The search described here concerns the biaxial strain in its plane at which the band gap of GaInSe2 (single layer) attains 2.4 eV, allowing a deviation of 0.1 eV. It relies on calculations with PBE0@PBE, run in GPAW 26.7.0. The atomic positions and cell shapes were taken from earlier relaxations carried out with r2SCAN. For this purpose, computations are limited to the values 0, +0.75, +1.5 and +2.25 %.

At 0 %, the first run produces a value of 2.9 eV. A result above the target at the outermost setting leaves only one direction open for the search. The calculation proceeds to +0.75 %, which gives 2.8 eV.

The last step went in the right direction but not far enough. The next run is therefore made at +2.25 %, further along, and gives 2.4 eV. The value falls within the accepted tolerance, which brings the search to an end after three runs.